Among 14 crystals of space group Pmmm, one with a formation energy of −1.54 eV/atom (tolerance 0.10 eV/atom) is sought. Each candidate is calculated in turn with MACE-MPA-0 in MACE. Mean nearest-neighbour distance for each candidate, from earlier calculations:

| candidate | mean nearest-neighbour distance (Å) |
|---|---|
| BaZrSnPbO6 | 2.26 |
| ZrHf2NbSi4 | 2.68 |
| CaMgSnPBr3 | 2.87 |
| Co3Cu2Ru | 2.46 |
| Hf3VN4 | 2.21 |
| Fe3Ni5Pt4 | 2.60 |
| Sc2ZrAs2S2 | 2.62 |
| Hf2GaPt | 2.91 |
| YSc2InN4 | 2.31 |
| AlAuPt10P2 | 2.52 |
| TaNb3O8 | 2.02 |
| ZrHf3C3N | 2.31 |
| MgZnCd2O4 | 2.28 |
| HfNb3O8 | 2.06 |

In earlier results for crystals of space group Pmmm, mean nearest-neighbour distances and formation energies mostly rise together, a larger mean nearest-neighbour distance going with a higher formation energy. This guides the choice.

Start with Fe3Ni5Pt4: −0.19 eV/atom.

Above the target, so a smaller mean nearest-neighbour distance is needed: Hf3VN4, at 2.21 Å, gives −1.62 eV/atom.

The result meets −1.54 eV/atom within the tolerance, and this crystal is the one looked for.